Using VASP with PBEsol, a series of runs is made to locate the thickness of a film with (010) faces at which the density of states near the Fermi level of W2Mo (Fmmm) matches 0.84 states/eV per atom to within 0.01 states/eV per atom. Calculations can be run only at the following settings: 4.5, 6.7, 8.9 and 11.1 Å.

The search begins at 11.1 Å, where the value is 0.71 states/eV per atom. The first run was made at one end of the range of settings, and its value came out too low. Only settings on one side of it therefore remain, so 8.9 Å was run next, giving 0.84 states/eV per atom. The target is reached to within tolerance, and the search ends.